Which of these 11 crystals that contain antimony comes to a mean nearest-neighbour distance of 2.2540 Å within 0.0300 Å? Candidates are taken one at a time, with PBEsol calculations in Quantum ESPRESSO 7.5.

For guidance, the known mean atomic mass of each candidate:

```
candidate,mean atomic mass (u)
Al4Sb2AsP (Pm),57
NaAu2Sb (Heusler),135
Al3InSb4 (P-4m2),85
In2Ni3Sb2 (C2/m),93
Al2BSbAs2 (Imm2),56
Rb4Sb3Br3 (Cm),95
TaNbVSbO10 (Pm),43
In5Sb4As (R3m),114
Ni3Sb (Cu3Au type),74
Al3GaSb4 (P-4m2),80
Zr6InCoSb (P-62m),94
```

For crystals that contain antimony, earlier data show a larger mean nearest-neighbour distance mostly accompanying a higher mean atomic mass. That trend informs which candidate comes next. We begin with Al4Sb2AsP. Its mean nearest-neighbour distance is calculated as 2.4670 Å. Since that is too high, TaNbVSbO10 is run next for its lower mean atomic mass (43 u). It gives 1.8344 Å. Linear estimate from the last two results: a mean atomic mass of about 52 u. The closest remaining candidate is Al2BSbAs2, at 56 u, which gives 2.2493 Å. This crystal is the one sought, and the search ends.